I sought the pressure at which the mean nearest-neighbour distance of K2AgSbCl6 (Fm-3m) comes to 2.812 Å with a tolerance of 0.006 Å, running PBEsol calculations in GPAW at several settings. Calculations are available only at the following settings: 0, 1, 2 and 4 GPa.

The first run, at 0 GPa, gives 2.830 Å. The value so far is too high. Since pressure usually brings the atoms closer together, I move to 1 GPa, which gives 2.798 Å. Since the results for 0 GPa and 1 GPa enclose the target of 2.812 Å and no setting lies between these two, the search cannot go further, although neither result is within the tolerance. A linear estimate puts the target at about 0.6 GPa. The best available setting is 1 GPa, with 2.798 Å.